Calculations with LDA in SIESTA show at which share of Se replaced by Te the lattice parameter a of ReMo3Se3S5 (Pm) comes to 5.544 Å, within 0.007 Å. The available settings are 0, 33.3, 66.7 and 100 %. No others can be used.

The search begins at 0 %, with a result of 5.491 Å. The search started from an extreme setting. That run gave a value that was too low. All remaining settings therefore lie on one side. The next choice was 66.7 %, which gave 5.558 Å. Since the target lies between the results at 0 % and 66.7 %, we choose 33.3 %. This gives 5.540 Å. This is close enough to the target of 5.544 Å. The search stops here.